Using PW91 in VASP 6.6.1, we look for the pressure that brings the density of ScAl3N4 (Pm-3m) to 4.22 g/cm³, allowing a tolerance of 0.01 g/cm³. Calculations are available only at the following settings: 0, 4, 8 and 12 GPa.

The search opens with a run at 0 GPa, which gives 4.03 g/cm³. The current value is too low, and the physics offers a clear guide here: pressure raises the density. Following this, the search turns to 4 GPa, where the value is 4.10 g/cm³.

A linear estimate from the last two results places the target near 10.9 GPa. We therefore run at 12 GPa, the closest available setting, and obtain 4.22 g/cm³. With the result now inside the tolerance, the search ends. It required three runs in all.